**Finding the biaxial strain in its plane that gives GeS (single layer) a target minimum direct gap**

At which biaxial strain in its plane does the minimum direct gap of GeS (single layer) reach 1.330 eV, within 0.010 eV? I answer this with WC calculations in GPAW 26.7.0. I used structures that had been relaxed beforehand with PBEsol. Only the settings -1.2, 0, +1.2 and +2.4 % can be calculated here.

The run at 0 % comes first and gives 1.406 eV. The value is too high. With only one run the direction is unknown, so I try +2.4 % next, which gives 1.547 eV. From a straight line through the last two points, the target should lie at about −1.3 %. The closest setting I can use is −1.2 %, and it gives 1.333 eV. This falls within the tolerance, so I ended the search.